# Search among crystals of space group R3 that contain oxygen for a target band gap

Among 9 crystals of space group R3 that contain oxygen, one with a band gap of 2.836 eV, within 0.100 eV, is sought. The band gap is calculated for one candidate after another with RPBE in GPAW. The geometries were taken from an earlier relaxation with PBE.

The mean atomic mass of each candidate is already known and is listed below.

```
candidate  mean atomic mass (u)
MgSeO                      39.8
Al2GaInO6                  33.5
Mg2ZrSiO6                  26.4
KLiTaNbO6                  41.6
Na2TaNbO6                  41.6
MgSO                       24.1
Li2TaVO6                   34.2
MgTeO                      56.0
Sc3GaO6                    30.1
```

Among crystals of space group R3 that contain oxygen, a smaller band gap is mostly seen where the mean atomic mass is higher, according to earlier results. This guides the selection.

Al2GaInO6 is calculated first and yields 3.052 eV. This is too high, so a crystal with a higher mean atomic mass is taken next: Li2TaVO6, with 34.2 u. It gives 2.809 eV. The target value of 2.836 eV is reached with this crystal, after two runs in total.